The search covers 10 crystals that contain oxygen, looking for an effective electron mass of 0.44 mₑ give or take 0.01 mₑ. Each candidate is calculated in turn, with PBEsol in CP2K 2026.2. The table lists the minimum direct gap for each candidate, taken from earlier calculations.

```
candidate    structure  minimum direct gap (eV)
Ba2SrHf3O9       P-3m1                      3.8
BaLi2MgP2O8      P-3m1                      4.8
Y2ScBiO6            R3                      3.2
Ga2O3             C2/m                      2.0
Sr2ZrPbO6       P4/mmm                      1.3
NaLaZr2O6       P4/mmm                      3.2
SrZrO3            Amm2                      3.6
Sr4GeSnO8         C2/m                      2.3
SnSiO4        P2_12_12                      2.3
HfSi2SnO8        I-4m2                      2.7
```

For crystals that contain oxygen, earlier results link a larger minimum direct gap with a larger effective electron mass in most cases. That trend steers the choice of candidate.

1. For BaLi2MgP2O8, the first candidate, the effective electron mass is 0.52 mₑ.
2. That is too high, so next comes a crystal with a smaller minimum direct gap: Ba2SrHf3O9, at 3.8 eV. It gives 0.44 mₑ.

That result meets the target of 0.44 mₑ, and the search stops after two runs.